Looking through crystals of three elements for a crystal of the right volume per atom

The task is to pick, from 9 crystals of three elements, a crystal whose volume per atom is 29.83 Å³, within 0.30 Å³. The volume per atom is computed with PBE in VASP 6.6.1, one candidate after another.

Here is the mean atomic mass of every candidate, which is already available.

\begin{tabular}{lr}
\hline
candidate & mean atomic mass (u) \\
\hline
YAl4N5 (Immm) & 27 \\
LiNiSi4 (I4/mcm) & 30 \\
SiS2O6 (P2\_1/c) & 21 \\
AlIn7N8 (P-42m) & 59 \\
Fe2AuGe2 (Pmma) & 91 \\
Ni3PtSi8 (R-3m) & 50 \\
Sr2Mn3Ge5 (Ibam) & 70 \\
LuNi4As2 (P4\_2/mnm) & 80 \\
GeSnTe2 (R-3m) & 112 \\
\hline
\end{tabular}

Earlier results show that, for crystals of three elements, those with a higher mean atomic mass mostly have a larger volume per atom. The choice of candidates follows this.

The first candidate, YAl4N5, gives 9.88 Å³. The value is below the target. A crystal with a higher mean atomic mass is needed, so I took GeSnTe2 (mean atomic mass of 112 u), and it gives 29.93 Å³. So GeSnTe2 is the answer, with 29.93 Å³. In total this needed two runs.